The volume per atom is to be calculated with PBEsol in VASP 6.6.1, one crystal at a time, until one of 12 crystals that contain titanium is found with a value of 16.2 Å³, within 0.3 Å³. The table gives the known mean atomic mass of all candidates.

```
candidate    structure  mean atomic mass (u)
Ti4CoIr3Sb4      P-43m                   110
Zr2HfTiO8         C222                    45
TiNbRu2         P4/mmm                    86
Zr2HfTi2N5        Immm                    53
La3Ti2N3O4       I-4m2                    52
ZrTiC2            C2/m                    41
ZrHf2TiS8          I-4                    63
MgTiB4            Pmmm                    19
Ti3GaN2       P6_3/mmc                    40
TiWAs2            Imm2                    95
Mg2HfTiO6         I4mm                    37
TiVMnCu           P4mm                    54
```

The choice of candidates is guided by a trend seen in earlier results for crystals that contain titanium: where the mean atomic mass is higher, the volume per atom is mostly larger as well.

We start with TiNbRu2. Its volume per atom comes out as 14.7 Å³. The result lies below the target, which points to a higher mean atomic mass. The next candidate is TiWAs2, with 95 u, and it gives 16.1 Å³. The deviation is within the tolerance. The crystal sought has therefore been found after two runs.